# Search for a wanted density of states near the Fermi level among films that contain tantalum

The goal is a density of states near the Fermi level of 0.81 states/eV per atom, within 0.03 states/eV per atom, and the candidates are 9 films that contain tantalum. Calculations with PBEsol in Quantum ESPRESSO are done for one candidate at a time. Earlier calculations give the mean nearest-neighbour distance of each candidate, as listed below.

```
candidate	crystal structure	film	mean nearest-neighbour distance (Å)
Ta2NbC3(10-10)	P-3m1	10.9 Å	2.1134
Ti3Ta2(0001)	–	12 Å, Ta at the surface	2.8482
TaNbW2Mo2(010)	Amm2	6.8 Å	2.7074
Hf2Ta3C5(001)	–	11 Å, Hf at the surface	2.1973
TaNbRu2(110)	P4/mmm	8.6 Å	2.6259
Ta2CN(11-20)	P3m1	8.1 Å	2.0022
TaCrO4(010)	Cmmm	13.1 Å	1.9400
HfTaSi(010)	Ima2	9.5 Å	2.6098
Ti2TaAl3(110)	Pmmm	6.9 Å	2.7317
```

Earlier results for films that contain tantalum show that those with a larger mean nearest-neighbour distance mostly have a higher density of states near the Fermi level. This guides the choice of candidates.

We start with Ti2TaAl3(110), which gives 1.02 states/eV per atom. The result is above the target. We therefore move to a crystal with a smaller mean nearest-neighbour distance, namely HfTaSi(010) (2.6098 Å), which gives 0.86 states/eV per atom. This is too high, so the next candidate has a smaller mean nearest-neighbour distance: Hf2Ta3C5(001), whose mean nearest-neighbour distance is 2.1973 Å. It gives 0.31 states/eV per atom. The search stops here. Based on the results collected and the rule used for the search, the crystal we are looking for should have a mean nearest-neighbour distance between 2.1973 Å and 2.6098 Å, but no candidate that has not yet been tried lies in that interval. The nearest value found was 0.86 states/eV per atom, for HfTaSi(010).